We search 10 crystals that contain strontium for one with a minimum direct gap of 2.6 eV, within 0.1 eV. One candidate at a time is calculated with HSE06@PBE in GPAW. All structures had first been relaxed with PBEsol. The properties were then calculated with another method. The mean atomic mass is known for all candidates and is given below.

| candidate | mean atomic mass (u) |
|---|---|
| SrCaNF (R3m) | 40.2 |
| Ba2SrWO6 (R-3) | 64.2 |
| SrAl2Te4 (I422) | 93.1 |
| BaSrIN (R3m) | 91.5 |
| Sr3CaSe4 (Pm-3m) | 77.4 |
| SrHfGa2O6 (R32) | 50.2 |
| BaSrO2 (P4/mmm) | 64.2 |
| Sr2NbBiO6 (I4/m) | 57.3 |
| BaSr2O3 (P-3m1) | 60.1 |
| SrZrO3 (Pnma) | 45.4 |

To decide which candidate to try, we use what is known about crystals that contain strontium. Earlier results show that those with a higher mean atomic mass mostly have a smaller minimum direct gap.

The first calculation is for BaSrO2 and gives 3.7 eV. Too high. Following the rule of thumb, we pick BaSrIN, with a higher mean atomic mass of 91.5 u. The result is 2.6 eV. BaSrIN meets the target with 2.6 eV. The search took two runs.